Pressure required for a target lattice parameter c in Li2TaNbO6 (R-3)

The target is a lattice parameter c of 13.6766 Å for Li2TaNbO6 (R-3), within 0.0100 Å, and the setting to be found is the pressure. All runs use CHGNet 0.3.0 in the chgnet package. Only the settings 0, 3, 6, 9 and 12 GPa can be used for the calculations.

A first run at 6 GPa gives 13.7777 Å.

With the result too high, the choice of the next setting follows from the fact that pressure usually shortens the lattice parameters. Running 9 GPa gives 13.7313 Å.

The straight line through the last two points crosses the target at about 12.5 GPa. Running at 12 GPa, the closest available setting, gives 13.6715 Å.

That is within the accepted range of the target, so the search finishes here.